**Selecting among crystals of space group C2/m that contain ruthenium by density**

Here the aim is to find, among 13 crystals of space group C2/m that contain ruthenium, one with a density of 5.851 g/cm³, within 0.400 g/cm³. The calculations use PET-OMAD-S in UPET and cover one candidate at a time.

For each candidate, the known mean atomic mass is listed below.

| candidate | mean atomic mass (u) |
|---|---|
| Al3Cu3Ru4 | 67.6 |
| Pt2RuTe6 | 139.6 |
| IrRu2 | 131.5 |
| Al4RuOs | 66.5 |
| Al6CuRu2 | 47.5 |
| IrRu | 146.6 |
| Ru3WO8 | 51.3 |
| RuGe | 86.8 |
| NaCu3Ru2S6 | 50.7 |
| Rh4Ru3 | 102.1 |
| Hf2Ru5N7 | 68.6 |
| Ta5NbRu6 | 133.7 |
| Ru3Sb4 | 112.9 |

For crystals of space group C2/m that contain ruthenium, a higher mean atomic mass mostly goes with a higher density. The search uses this as a guide.

The search starts with Ta5NbRu6. It gives 14.331 g/cm³.

The value is too high. So the search moves to a lower mean atomic mass. The next candidate is Ru3WO8 (51.3 u), which gives 8.045 g/cm³.

The result is too high. The next candidate is Al6CuRu2, with a lower mean atomic mass of 47.5 u. It gives 5.713 g/cm³.

This is the crystal that was looked for. The search ends here.